# Looking among films with (010) faces for a given ionisation energy

To find a crystal with an ionisation energy of 5.23 eV, within 0.10 eV, among 13 films with (010) faces, we calculate the ionisation energy of the candidates one by one, with r2SCAN in VASP. The geometry of each crystal comes from an earlier relaxation with PBEsol. The table below gives the band gap of the candidates, as found in earlier calculations.

| candidate | crystal structure | film | band gap (eV) |
|---|---|---|---|
| AlHO2(010) | Pnma | 5.7 Å | 5.15 |
| LiC(010) | Immm | 12.0 Å | 3.09 |
| BaSnS2(010) | P2_1/c | 12.0 Å | 2.08 |
| AlGaInAs3(010) | Imm2 | 8.2 Å | 1.27 |
| LaYO3(010) | – | 8 Å, La at the surface | 3.40 |
| Nb2Te3(010) | C2/m | 3.6 Å | 0.28 |
| CdHg2Te3(010) | Imm2 | 6.9 Å | 1.32 |
| InAlN2(010) | Pna2_1 | 10.0 Å | 1.68 |
| AlIn2Sb2As(010) | Imm2 | 6.6 Å | 0.43 |
| Al3InN4(010) | Cm | 8.0 Å | 2.05 |
| Si2GeSnC2(010) | Cm | 6.9 Å | 0.38 |
| YScIn2N4(010) | Cm | 6.6 Å | 0.53 |
| SiGeO4(010) | P2_1/c | 8.7 Å | 3.59 |

Among films with (010) faces, a larger band gap has mostly gone with a higher ionisation energy in earlier results. We use this to decide which candidate to try.

Our first choice is InAlN2(010). The result is 5.73 eV.

Since the value is too high, we pick a candidate with a smaller band gap. That is AlGaInAs3(010), at 1.27 eV, which yields 5.27 eV.

This crystal satisfies the requirement, and we can stop after two runs.